The aim is to find the biaxial strain in the (0001) plane that gives ScAlInN3 (P3m1) a volume per atom of 10.532 Å³, within 0.020 Å³. This is worked out with a series of calculations using PBEsol in ABINIT. The possible settings are -1, -0.5, 0, +0.5 and +1 %. Runs at other values are not an option.

To begin with, a run at 0 % gives 10.693 Å³.

The value so far is too high. Since stretching a crystal usually gives it more volume, the next setting to try is -0.5 %, which gives 10.610 Å³.

The linear estimate from the last two runs is about -0.97 %. The nearest setting to that is -1 %, and the run there gives 10.528 Å³.

With this result inside the tolerance, the search is complete after three runs.